**Search over strain along [010] under uniaxial stress for a target volume per atom in HfTa2NbO8 (Imm2)**

At which strain along [010] under uniaxial stress does the volume per atom of HfTa2NbO8 (Imm2) come to 11.817 Å³, within 0.010 Å³? We answer this with r2SCAN runs in VASP. The setup allows runs at -3, -2, -1 and 0 % and at no other settings.

We begin with 0 %, which yields 11.976 Å³. The current value is too high. Because stretching a crystal usually gives it more volume, the search continues with -2 % and gets 11.853 Å³. From the last two runs a straight line gives roughly -2.6 %. We take -3 % as the nearest setting. Result: 11.796 Å³. The available settings offer no match. -3 % and -2 % are neighbours whose results enclose 11.817 Å³, and both miss it by more than the tolerance. The nearest is -3 %, which gives 11.796 Å³, and a straight line between the results crosses the target near -2.6 %.